We wish to determine the share of W replaced by Re that brings the lattice parameter c of NbVW2 (P2/m) to 5.4831 Å, to within 0.0010 Å. The calculations are made in the unnamed code with PBE. In the present case, a calculation can be run at 0, 6.25, 12.5 and 25 % only.

Our starting point is 25 %, which gives 5.4635 Å. With the first run at an end of the range and its result too low, the remaining candidates lie on one side. 6.25 % is run next and gives 5.4862 Å. The runs at 6.25 % and 25 % lie on either side of the target. We therefore choose 12.5 %, which lies between them, and obtain 5.4836 Å. The result meets the target of 5.4831 Å within the tolerance, and no further runs are needed. Interpolating between the calculated points, we expect exactly 5.4831 Å at about 12.81 %.

For reference, every run from the preceding steps is collected in the following table, in the order of execution.

```
share replaced (%)   c (Å)
25                  5.4635
6.25                5.4862
12.5                5.4836
```